At which strain along [001] under uniaxial stress does the mean nearest-neighbour distance of AlIn3P4 (Cm) come to 2.472 Å, within 0.001 Å? This is determined with PBE in GPAW 26.7.0. No settings other than -2.4, -1.6, -0.8 and 0 % were considered in the runs.

Starting at 0 %, a value of 2.476 Å is obtained. It is known that stretching a crystal usually moves its atoms apart. As the current value is too high, -0.8 % is run next and gives 2.472 Å. This result lies within the tolerance, so no further runs are made.